At which thickness of a film with (110) faces does the electron affinity of InAs (zinc blende) reach 4.492 eV, within 0.040 eV? We answer this with PBE calculations in Quantum ESPRESSO. The settings available for the runs are 4.4, 8.8, 13.1 and 17.5 Å, and no others.

At 13.1 Å, the first result is 4.362 eV. That is too low. One run does not show which way to go, so a second run follows at 4.4 Å. It gives 3.604 eV. The last step went the wrong way, so the next run is on the other side, at 17.5 Å. It gives 4.503 eV. This meets the target of 4.492 eV within the tolerance. The search is complete.